**Tuning the lattice parameter a of BePbF4 (Pnma) by pressure**

Goal: find the pressure at which BePbF4 (Pnma) has a lattice parameter a of 8.83 Å, within 0.02 Å. We use rev-vdW-DF2 calculations in Quantum ESPRESSO. Values are available at 0, 0.5, 1 and 2 GPa. Other settings have no entries.

First run: at 0 GPa, 8.99 Å. So far the result is too high. We know that pressure usually shortens the lattice parameters. This points to 1 GPa, which gives 8.73 Å. Drawing a straight line through the last two results puts the target near 0.62 GPa. The closest setting we can use is 0.5 GPa. The result is 8.84 Å. This matches the target of 8.83 Å within the tolerance. The search stops after three runs.